Finding the strain along [001] under uniaxial stress that gives RbNbO3 (Amm2) the wanted band gap

At which strain along [001] under uniaxial stress does the band gap of RbNbO3 (Amm2) come to 4.37 eV, within 0.02 eV? We answer this with PBE0 calculations in Quantum ESPRESSO. The geometries come from an earlier relaxation with PBEsol. The settings we can compute are limited to -2.4, -1.2, 0, +1.2 and +2.4 %.

At 0 %, the first run gives 4.26 eV. This is below the target, and one point is not enough to show which way to move. A second run at −2.4 % gives 4.06 eV.

A linear estimate based on the last two runs gives about +1.3 %. The closest available choice is +1.2 %, which yields 4.37 eV. That is inside the tolerance for a target of 4.37 eV, so we stop after three runs.